This search looks for the pressure at which the volume per atom of MgZnBrN (R3m) hits 14.544 Å³ to within 0.010 Å³, using PBE+D3(BJ) as implemented in Quantum ESPRESSO. The setup allows runs at 0, 0.5, 1 and 1.5 GPa and at nothing in between.

We start at 0 GPa and get 14.817 Å³. Our last value was too high, and since pressure lowers the volume per atom, we know where to look next. The run at 1 GPa gives 14.629 Å³. The linear estimate from the two latest results is about 1.45 GPa. At 1.5 GPa, the nearest available setting, the result is 14.540 Å³. The result lies within the tolerance, and we stop the search at this point.